The goal is to find the biaxial strain in the (010) plane at which the density for W3MoSe8 (Pmm2) comes to 8.84 g/cm³, within 0.02 g/cm³. I ran PBE+D3(BJ) calculations in GPAW at several settings. The calculations can only be done at -1.5, -0.75, 0, +0.75 and +1.5 %. Any answer has to come from that set.

Starting at -0.75 %, the result is 9.06 g/cm³.

The value so far is too high. Since stretching a crystal usually lowers its density, the next setting to try is +0.75 %, which gave 8.84 g/cm³.

That sits within the tolerance of the target, so no further runs are needed. Total: two runs.